Using revPBE in SIESTA 5.4.2, we calculate the minimum direct gap of 8 crystals that contain silicon in sequence until one reaches 0.438 eV within 0.100 eV. Before the calculations, each crystal structure was relaxed with r2SCAN. Each candidate's mean atomic mass, known in advance, is given in the table.

```
candidate  structure  mean atomic mass (u)
Si9Ge            I-4                  32.5
Si5Ge7P16         P1                  40.9
Si7SnC8          R3m                  25.7
Si9Sn            I-4                  37.1
Na2ZnSiO4         Pc                  25.4
Si9C             I-4                  26.5
Mg4HfSiO8       C2/m                  30.8
Si5Ge7N16         P1                  31.2
```

Among crystals that contain silicon, previous calculations indicate that those with a higher mean atomic mass tend to have a smaller minimum direct gap. The search uses this trend.

The search begins with Si9C. Its calculated minimum direct gap is 1.156 eV.

The value is too high. Next comes Si5Ge7N16, with a higher mean atomic mass of 31.2 u, giving 3.645 eV.

The rule of thumb fails for Si5Ge7N16, whose result moved away from the target. The mean atomic mass alone does not decide the outcome. Since the value lies above the target, we choose Si5Ge7P16, a crystal with a higher mean atomic mass (40.9 u). It returns 0.394 eV.

This crystal meets the target of 0.438 eV within the tolerance, so the search stops here.